We sought the biaxial strain in the (0001) plane at which the volume per atom of ZnO (wurtzite) reaches 11.79 Å³ to within 0.01 Å³, using PBEsol calculations in Quantum ESPRESSO. Runs are available at -2.4, -1.6, -0.8 and 0 % and at no other settings.

At -2.4 %, the initial run gave a value of 11.50 Å³.

The value obtained so far was too low. Since stretching a crystal usually gives it more volume, the next run used -1.6 %, which gave 11.60 Å³.

A straight line through the last two points reaches the target at about -0.08 %. The nearest available setting is 0 %, which gave 11.79 Å³.

With this value inside the tolerance, the search was concluded.